The pressure is to be found at which Ti8CN3 (P2/m) has a change in volume per atom of -4.63 %, within 0.20 %. Calculations are done with PET-OMat-S in UPET. No settings other than 3, 6, 9 and 12 GPa are available for runs.

First, 6 GPa is tried, giving -2.91 %. The result exceeds the target. To learn the direction, a second run is made at 3 GPa. It gives -1.51 %. A straight line through the two latest results meets the target at about 9.7 GPa. The setting 9 GPa is taken as nearest and gives -4.20 %. Not far enough yet. Continuing in the same direction, the run at 12 GPa gives -5.40 %. No setting meets the target. The results for the neighbouring settings 9 GPa and 12 GPa bracket -4.63 %, yet both fall outside the tolerance. 9 GPa comes closest, at -4.20 %. A straight line between the two results reaches the target near 10.1 GPa.